Target: ionisation energy of 7.7 eV, tolerance 0.2 eV, among 10 films with (0001) faces. Ionisation energy is computed per candidate, using LAK in VASP 6.6.1. The crystal structures used here had been relaxed with PBEsol.

Earlier calculations supply band gap for all candidates, listed below.

```
candidate      crystal structure                               film  band gap (eV)
Gd2SO2(0001)                   –             12 Å, S at the surface            2.6
SnO2(0001)                P3_221                             10.4 Å            2.3
SiO2(0001)                P3_121                             12.7 Å            4.3
Ge4H(0001)                     –   13 Å, H-capped, H at the surface            0.8
Mg3P2(0001)                P-3m1                             13.0 Å            2.4
Ge4F(0001)                     –   13 Å, H-capped, F at the surface            0.7
Ba3GaN3(0001)             P6_3/m                             14.2 Å            0.8
Ge4Cl(0001)                    –  13 Å, H-capped, Cl at the surface            0.8
Na3Bi(0001)             P6_3/mmc                             19.3 Å            0.2
Gd2SeO2(0001)                  –            12 Å, Se at the surface            1.4
```

Among films with (0001) faces, earlier results link a larger band gap to a higher ionisation energy in most cases. The search uses this to pick the next candidate.

Starting point Gd2SeO2(0001), result 6.7 eV. This lies below the target. A crystal with a larger band gap is tried next: SnO2(0001), at 2.3 eV. The result is 7.7 eV. Match found after two runs: this is the crystal that was sought.